## Screening crystals of space group I-4m2 that contain carbon by basal-plane product of resistivity and mean free path

Among 9 crystals of space group I-4m2 that contain carbon, we look for one with a basal-plane product of resistivity and mean free path of 8.126 ×10⁻¹⁶ Ω m², to within 0.400 ×10⁻¹⁶ Ω m². Candidates are calculated one after another with r2SCAN in the unnamed plane-wave code.

Table: volume per atom for each candidate, taken from earlier calculations.

| candidate | volume per atom (Å³) |
|---|---|
| NbVC | 12.91 |
| VMoC | 11.82 |
| Ti2Mo2CN | 12.64 |
| Zr2Mo2CN | 14.41 |
| VWC | 11.79 |
| Ta2Mo2CN | 12.76 |
| TiMoC | 12.91 |
| WMoC | 12.30 |
| TiWC | 12.85 |

Guide for the search: in earlier results for crystals of space group I-4m2 that contain carbon, a larger volume per atom mostly came with a larger basal-plane product of resistivity and mean free path.

We start with TiWC and obtain 17.458 ×10⁻¹⁶ Ω m². Above the target: the next choice is VMoC, with a smaller volume per atom of 11.82 Å³, giving 8.482 ×10⁻¹⁶ Ω m². This crystal is the one sought, and the search ends.